**The biaxial strain in the (001) plane that gives CoNi6PtSi8 (Pm) a chosen density**

This entry records a search for the biaxial strain in the (001) plane at which CoNi6PtSi8 (Pm) attains a density of 6.971 g/cm³ to within 0.010 g/cm³, using PET-OMat-S in UPET 0.3.1. For this question the available runs cover -3, -2, -1 and 0 % only.

At 0 %, the starting point, the calculation yields 6.898 g/cm³. So far the result is too low. It is known that stretching a crystal usually lowers its density, so -2 % is the natural next step, and it gives 7.036 g/cm³. A straight line through the last two runs reaches the target at about -1.1 %. The nearest available setting is -1 %, which gives 6.967 g/cm³. This result lies within the tolerance, and the search ends.